At which share of Se replaced by S does the mean nearest-neighbour distance of Na2MgSe2 (P-4m2) come to 2.6158 Å, within 0.0010 Å? The search answers this with PBEsol+D3(BJ) calculations in SIESTA 5.4.2. Calculations are available only at 0, 25, 50, 75 and 100 %.

The first run is at 0 %. It gives 2.7301 Å. The first run used an extreme setting. Its value was too high. Only settings on one side remain. The next run uses 25 %. It gives 2.6534 Å. The change was in the right direction but too small. So the search moves on to 50 %. The value there is 2.6332 Å. The last two runs define a straight line. It meets the target at about 72 %. The next run is at 75 %, the nearest available setting, and gives 2.6189 Å. The value moved toward the target but did not reach it. A run further on, at 100 %, gives 2.6160 Å. This value is close enough to the target. The search is complete.